### Which of the crystals of space group I-4 has the wanted density

The candidates are 11 crystals of space group I-4. The goal is a density of 5.72 g/cm³, within 0.07 g/cm³. We calculate the density of one candidate after another, with LDA in CP2K. Each candidate's mean atomic mass is known in advance. It is given below.

```
candidate,mean atomic mass (u)
ZnCdGe2P4,56
Al2HgS4,55
MgCdPb2As4,106
In2HgTe4,134
AlGaCu2Se4,67
ZrSnTe4,120
YAlIn2N4,50
ZnCuAgGeS4,55
AlGaInBiSb4,113
AlGaCdTe4,103
ZrSnSe4,88
```

The rule for crystals of space group I-4 is simple. A higher mean atomic mass mostly comes with a higher density. So mean atomic mass guides the search. We begin with ZnCuAgGeS4 and get 4.79 g/cm³. Too low. Next is ZrSnSe4, whose mean atomic mass is higher (88 u). The result is 5.04 g/cm³. The result is below the target. We pick a crystal with a higher mean atomic mass. This is ZrSnTe4, at 120 u. It gives 5.65 g/cm³. This is the crystal we were looking for.